The aim of this part was to find the biaxial strain in the (0001) plane at which the maximum zone-centre phonon frequency without LO shift of AlCuO2 (P6_3/mmc) reached 838 cm⁻¹, within 2 cm⁻¹. To answer this, calculations were run with PET-OMat-S in UPET 0.3.1. Calculations could be done only for the settings -3.6, -2.4, -1.2 and 0 %, and no values between or beyond these were available.

The search began at 0 %, with a result of 817 cm⁻¹. Since the first run had been at the end of the available settings and its value was too low, the remaining candidates all lay on one side. Running -2.4 % next gave 838 cm⁻¹. Since this lay within the tolerance, no further runs were needed, and two runs had been made in total.